Screening of tin-doped crystals that contain cobalt for a target substitution energy

PET-OMat-S calculations in UPET are used to identify, among 9 tin-doped crystals that contain cobalt, a crystal whose substitution energy equals 1.88 eV within 0.03 eV. One candidate is calculated at a time. Below, the candidates are given with the change in volume per atom known from earlier calculations.

| candidate | crystal structure | defect | change in volume (%) |
|---|---|---|---|
| Al2CoAg | P4/mmm | Sn-doped, cell of 32 atoms | 2.4 |
| FeCo2Si | Heusler | Sn-doped, cell of 32 atoms | 2.6 |
| AlFeCo2 | Heusler | Sn-doped, cell of 32 atoms | 2.1 |
| Al5Co2 | P6_3/mmc | Sn-doped, cell of 28 atoms | 2.8 |
| Al3CoNi2 | P-3m1 | Sn-doped, cell of 36 atoms | 1.8 |
| Ga4FeCo3 | P4/mmm | Sn-doped, cell of 32 atoms | 1.8 |
| Al6CoRh | P-6m2 | Sn-doped, cell of 32 atoms | 2.0 |
| InCo3BiS2 | R-3m | Sn-doped, cell of 28 atoms | -1.2 |
| Ti3AlCo4 | Im-3m | Sn-doped, cell of 32 atoms | 1.7 |

Among tin-doped crystals that contain cobalt, a higher substitution energy has mostly been found together with a larger change in volume per atom in earlier work. The selection is guided accordingly.

For Sn-doped Ti3AlCo4, chosen as the starting candidate, the substitution energy is found to be 1.13 eV. Since this result is too low, a crystal with a larger change in volume per atom is selected next: Sn-doped Al5Co2, with 2.8 %, which gives 1.87 eV. The search ends with Sn-doped Al5Co2, whose value of 1.87 eV lies within the tolerance. Two runs were performed in total.